### A target elastic constant C11 among crystals of two elements

The task is to find, among 9 crystals of two elements, a crystal with an elastic constant C11 of 109 GPa, to within 5 GPa, calculating one candidate at a time with r2SCAN+D3(BJ) in GPAW.

Earlier calculations provide the mean nearest-neighbour distance for all of the candidates, collected in this table:

```
candidate          mean nearest-neighbour distance (Å)
RbCl (rock salt)                                 3.275
ZnS (zinc blende)                                2.317
SiS2 (P4_2/nmc)                                  2.150
SiSe2 (I-42d)                                    2.286
SnSe2 (R-3m)                                     2.708
AlP (wurtzite)                                   2.362
Li3Pb (Fm-3m)                                    2.853
TiS2 (CdI2 type)                                 2.417
Li3Ge (Fm-3m)                                    2.660
```

Earlier results for crystals of two elements show that a larger mean nearest-neighbour distance mostly goes with a lower elastic constant C11, and we use that to pick the next candidate. We start with RbCl, and its elastic constant C11 comes out as 46 GPa. Since that is too low, SnSe2, with a smaller mean nearest-neighbour distance of 2.708 Å, is next. Result: 111 GPa. With that result, close to 109 GPa, this crystal is the one the search was looking for.